At which biaxial strain in the (100) plane does the mean nearest-neighbour distance of ZnCdBr2Cl2 (Cm) come to 2.5587 Å, within 0.0010 Å? We answer this with calculations using r2SCAN+D3(BJ) in VASP 6.6.1. Runs are possible only at 0, +1, +2 and +3 %, and the search therefore stays within this set.

At 0 %, the first calculation yields 2.5523 Å. The current value is too low. Since stretching a crystal usually moves its atoms apart, the search moves to +2 %, which gives 2.5655 Å. Drawing a straight line through the last two results, we expect the target at about +1.0 %. The run at +1 %, the nearest setting, yields 2.5586 Å. This lies within the tolerance, and the search ends after three runs.

Below we list the runs described so far, one row per run, in order of execution.

```
strain (%)  mean nearest-neighbour distance (Å)
0                                        2.5523
2                                        2.5655
1                                        2.5586
```